A crystal with a target Debye temperature among crystals of space group R3m

The target is a Debye temperature of 341 K, within 10 K, among 12 crystals of space group R3m. Each candidate's Debye temperature is calculated in turn with MACE-MPA-0 in MACE. Earlier calculations already give the volume per atom of every candidate. They are listed below.

| candidate | volume per atom (Å³) |
|---|---|
| Ti7TaC4 | 13.34 |
| ZnAlGa3CdO8 | 11.09 |
| Al2Ga3Sb2As3 | 25.97 |
| Y2Pt2SbAs | 22.99 |
| Ga2In3Sb5 | 33.59 |
| ZnHgS2 | 23.51 |
| GaAuTe2 | 32.04 |
| GaTlP2 | 24.17 |
| Zn3Cu2O5 | 12.15 |
| GaIn4As2P3 | 26.78 |
| Ge4Te3Se | 27.33 |
| ScSbO3 | 15.41 |

The choice of candidates rests on earlier results for crystals of space group R3m: those with a larger volume per atom mostly have a lower Debye temperature.

I started with Ti7TaC4. Its Debye temperature comes out as 449 K. The value is too high, so a larger volume per atom is needed. Y2Pt2SbAs, at 22.99 Å³, gives 222 K. The last two results give a linear estimate of about 17.93 Å³ for the volume per atom. Among the remaining candidates, ScSbO3 is nearest at 15.41 Å³. It gives 376 K. The search is done and did not find the crystal. Judging from the rule and the three runs made, it should have a volume per atom between 15.41 Å³ and 22.99 Å³, and none of the candidates not yet tried lies between those values. Of what was computed, ScSbO3 came closest at 376 K.